The aim is to find, among 15 films with (0001) faces that contain titanium, one with a work function of 3.34 eV, within 0.07 eV. Candidates are calculated one at a time with PBEsol in GPAW. The table below lists the mean nearest-neighbour distance of each candidate, taken from earlier calculations.

<table>
<tr><th>candidate</th><th>crystal structure</th><th>film</th><th>mean nearest-neighbour distance (Å)</th></tr>
<tr><td>TiAg(0001)</td><td>–</td><td>9 Å, Ag at the surface</td><td>2.783</td></tr>
<tr><td>HfTi3(0001)</td><td>P6_3/mmc</td><td>7.0 Å</td><td>2.812</td></tr>
<tr><td>Ti3Nb2(0001)</td><td>–</td><td>12 Å, Nb at the surface</td><td>2.871</td></tr>
<tr><td>ZrTi3(0001)</td><td>P6_3/mmc</td><td>7.0 Å</td><td>2.823</td></tr>
<tr><td>Ti3Ta2(0001)</td><td>–</td><td>12 Å, Ta at the surface</td><td>2.849</td></tr>
<tr><td>Zr2Ti11(0001)</td><td>–</td><td>12 Å, Zr at the surface</td><td>2.686</td></tr>
<tr><td>TiTa(0001)</td><td>–</td><td>9 Å, Ta at the surface</td><td>2.862</td></tr>
<tr><td>TiTa2(0001)</td><td>P-3m1</td><td>5.7 Å</td><td>2.679</td></tr>
<tr><td>Ti11Nb2(0001)</td><td>–</td><td>12 Å, Nb at the surface</td><td>2.620</td></tr>
<tr><td>Ti3In2(0001)</td><td>–</td><td>12 Å, In at the surface</td><td>2.840</td></tr>
<tr><td>Ti3In(0001)</td><td>P6_3/mmc</td><td>7.1 Å</td><td>2.849</td></tr>
<tr><td>TiNb(0001)</td><td>–</td><td>9 Å, Nb at the surface</td><td>2.879</td></tr>
<tr><td>Ti(0001)</td><td>P6/mmm</td><td>12.1 Å</td><td>2.633</td></tr>
<tr><td>Ti3Al(0001)</td><td>P6_3/mmc</td><td>9.2 Å</td><td>2.745</td></tr>
<tr><td>Ti2O3(0001)</td><td>R-3c</td><td>4.6 Å</td><td>1.870</td></tr>
</table>

Guiding the choice here is a trend from earlier results for films with (0001) faces that contain titanium, in which a larger mean nearest-neighbour distance mostly comes with a larger work function. The first candidate is Ti11Nb2(0001), with a work function of 3.44 eV. Ti2O3(0001) follows, as its mean nearest-neighbour distance of 1.870 Å is smaller and the last result was too high. The result is 3.34 eV. The search is complete, since this crystal's result is within the tolerance.